Searching films with (11-20) faces for a wanted surface energy

Among 9 films with (11-20) faces, we are looking for one whose surface energy is 1.72 J/m², to within 0.04 J/m². Each candidate is calculated in turn with SevenNet-l3i5+D3(BJ) in SevenNet 0.13.0.

From earlier calculations, we already know the mean nearest-neighbour distance of each candidate. The table below lists these values.

| candidate | crystal structure | film | mean nearest-neighbour distance (Å) |
|---|---|---|---|
| GaInAsP(11-20) | R3m | 6.2 Å | 2.42 |
| Ba2PCl(11-20) | R-3m | 9.2 Å | 3.08 |
| Zn3CdO4(11-20) | P3m1 | 8.4 Å | 1.97 |
| GaAlP2(11-20) | R3m | 3.9 Å | 2.31 |
| WN2(11-20) | P-6m2 | 7.2 Å | 1.59 |
| In2AsP(11-20) | R3m | 6.4 Å | 2.58 |
| ZnSiN2(11-20) | R3m | 4.5 Å | 1.75 |
| Li2TaNbO6(11-20) | R-3 | 5.2 Å | 1.89 |
| BaAgBi(11-20) | P6_3/mmc | 9.8 Å | 3.04 |

When choosing among films with (11-20) faces, it helps that a larger mean nearest-neighbour distance has mostly gone with a lower surface energy in earlier results for such crystals. We let this guide the search.

Starting with GaAlP2(11-20), we find a surface energy of 0.94 J/m².

Too low. The next candidate should have a smaller mean nearest-neighbour distance, so we pick ZnSiN2(11-20), with 1.75 Å, and get 1.74 J/m².

ZnSiN2(11-20) comes out at 1.74 J/m², which meets the target, so we can stop here after two runs.